This section identifies which of 14 crystals that contain scandium has a density of 5.32 g/cm³, within 0.20 g/cm³. We calculated candidates one by one with PET-OMat-S+D3(BJ) in UPET 0.3.1.

The known mean atomic mass of every candidate is listed below.

```
candidate              mean atomic mass (u)
Sc2InN3 (C2/c)                        41.13
ScAlN2 (R-3m)                         24.99
Sc3GaN4 (R-3m)                        32.58
Sr2ScTaO6 (P4/mmm)                    49.71
Sc4InN5 (I4/m)                        36.47
Sc2Te2S (Cm)                          75.43
Sc2GaInN4 (Pmm2)                      41.31
LaSc5GaN7 (Cm)                        37.96
Sc2GaIn2N5 (Cm)                       45.93
ScB6N7 (Fmm2)                         14.85
ScNiSb (half-Heusler)                 75.14
LaScB2S6 (R-3)                        39.78
Sc2AlIn2N5 (R3m)                      41.66
ScB7N8 (Cmm2)                         14.54
```

Earlier results for crystals that contain scandium show that those with a higher mean atomic mass mostly have a higher density. We used this to guide the choice.

1. The first candidate is ScB6N7. Its density is 2.69 g/cm³.
2. To raise the result, we chose Sc2GaIn2N5, whose mean atomic mass is higher (45.93 u). This gives 6.62 g/cm³.
3. A linear estimate places the target near a mean atomic mass of 35.65 u. The closest remaining candidate is Sc4InN5, with 36.47 u, which gives 5.26 g/cm³.

This is the crystal that was sought.